### Locating a prescribed formation energy within crystals that contain caesium

There are 12 crystals that contain caesium to choose from. We look for one with a formation energy of -1.59 eV/atom, within 0.06 eV/atom, calculating one candidate at a time with PBE+U in VASP 6.6.1.

For each candidate, the volume per atom is already known from previous calculations. The table below shows these values.

| candidate | structure | volume per atom (Å³) |
|---|---|---|
| CsRb4Fe3O6 | I-42d | 21.3 |
| Cs2VAgO4 | Cmc2_1 | 22.0 |
| Cs3K3FeO4 | P6_3mc | 29.3 |
| CsRbMn2O3 | Pnma | 24.4 |
| Cs2LiGdCl6 | Fm-3m | 30.4 |
| Cs2CrAg3O4 | Ibam | 21.7 |
| Cs2Fe4GeO9 | C2 | 21.0 |
| CsVOF4 | Pnma | 18.9 |
| CsRb2Fe2F7 | I4/mmm | 17.5 |
| CsSrVO4 | P2_12_12_1 | 19.0 |
| CsCo4Ag3F12 | Amm2 | 13.8 |
| Cs4Fe2O5 | C2/c | 23.7 |

The choice is guided by a trend seen in earlier results for crystals that contain caesium. In these, the formation energy is mostly higher where the volume per atom is larger. We begin with CsVOF4, which gives -2.97 eV/atom. Since the value is too low, the next candidate should have a larger volume per atom. For Cs3K3FeO4 (29.3 Å³), the result is -1.29 eV/atom. Too high a result points to a crystal with a smaller volume per atom. The choice is CsRbMn2O3, with 24.4 Å³. It yields -1.63 eV/atom. CsRbMn2O3 meets the target of -1.59 eV/atom with -1.63 eV/atom, after three runs.